## Target change in volume per atom: a search over point defects in crystals that contain tantalum

Calculations with PBE+D3(BJ) in the unnamed plane-wave code are run on 11 point defects in crystals that contain tantalum, one after the other, until one has a change in volume per atom of −1.67 % within 0.09 %. The following table gives the distance to the site's neighbours of every candidate. The values come from earlier calculations.

```json
[
  {"candidate": "TaS2", "crystal structure": "P6_3/mmc", "defect": "2.78% Cl", "mean distance to neighbours (Å)": 2.5706},
  {"candidate": "TaMoSeS3", "crystal structure": "P3m1", "defect": "As-doped, cell of 24 atoms", "mean distance to neighbours (Å)": 2.6091},
  {"candidate": "TaWSe3S", "crystal structure": "P3m1", "defect": "Nb-doped, cell of 24 atoms", "mean distance to neighbours (Å)": 2.5249},
  {"candidate": "TaSeS", "crystal structure": "P3m1", "defect": "P-doped, cell of 36 atoms", "mean distance to neighbours (Å)": 2.4684},
  {"candidate": "TaMoS4", "crystal structure": "P-6m2", "defect": "Re-doped, cell of 24 atoms", "mean distance to neighbours (Å)": 2.3988},
  {"candidate": "TiTaMo2S8", "crystal structure": "Pmm2", "defect": "As-doped, cell of 48 atoms", "mean distance to neighbours (Å)": 2.7329},
  {"candidate": "TaMoTeS3", "crystal structure": "P3m1", "defect": "V-doped, cell of 24 atoms", "mean distance to neighbours (Å)": 2.4035},
  {"candidate": "TaMoSe4", "crystal structure": "P-6m2", "defect": "Br-doped, cell of 24 atoms", "mean distance to neighbours (Å)": 2.6737},
  {"candidate": "TaW3Te2S6", "crystal structure": "P3m1", "defect": "Cl-doped, cell of 36 atoms", "mean distance to neighbours (Å)": 2.4711},
  {"candidate": "HfTaSeS3", "crystal structure": "P3m1", "defect": "Nb-doped, cell of 24 atoms", "mean distance to neighbours (Å)": 2.4788},
  {"candidate": "TaWSeS3", "crystal structure": "P3m1", "defect": "25% Nb", "mean distance to neighbours (Å)": 2.5120}
]
```

Among point defects in crystals that contain tantalum, earlier results link a larger distance to the site's neighbours to a larger change in volume per atom in most cases. We use this to choose.

A first calculation on V-doped TaMoTeS3 gives −1.26 %. The value is above the target, so we pick a smaller distance to the site's neighbours. Re-doped TaMoS4 has 2.3988 Å and gives −1.69 %. This crystal is the one that was looked for.